Using Buckingham in LAMMPS 22 Jul 2025, we search for the biaxial strain in the (001) plane at which the in-plane stress of TiO2 (P4_2/mnm) equals -3.928 GPa, give or take 0.700 GPa. Calculations are available only at -1.5, -0.75, +0.75 and +1.5 %, so the answer has to be one of these settings.

At -1.5 %, the starting point, the result is -7.195 GPa. The value so far is too low. Since more stretching needs more tensile stress, the next setting to try is +0.75 %, which gives 3.310 GPa. A straight line through the last two runs reaches the target at about -0.80 %. The nearest available setting is -0.75 %, which gives -3.498 GPa. The result is therefore acceptable and no further runs are needed.